For HfS2 (CdI2 type) we set out to find the biaxial strain in the plane normal to [001] at which its pressure reaches -0.8 GPa, within 0.3 GPa, by calculation with PBE+D3(BJ) in the unnamed code. The calculations could only be carried out at -3.78, -1.5, -0.43 and +0.71 %, so the answer has to be read from these settings.

We began at -0.43 % and obtained 0.5 GPa. Since stretching a crystal lowers the pressure in it, and the value found so far was too high, the search shifted to +0.71 %, where the result was -0.8 GPa. This lies within the tolerance, so the search ended here after two runs.